This section follows a search for the pressure that brings the density of ScP (rock salt) to 3.35 g/cm³, with a tolerance of 0.02 g/cm³, based on MACE-MPA-0 runs in MACE. Runs are available at 0, 4, 8, 12 and 16 GPa and at no other settings, which means the setting in question can only be one of these.

Starting at 12 GPa, the calculation gives 3.71 g/cm³.

It is known that pressure raises the density. With the current value too high, this pointed the search toward 4 GPa, and the run there gave 3.49 g/cm³.

A straight line through the last two runs reaches the target at about −1.1 GPa, so the nearest available setting, 0 GPa, is taken next and gives 3.36 g/cm³.

That is close enough to 3.35 g/cm³ to fall within the tolerance, and no further runs were needed.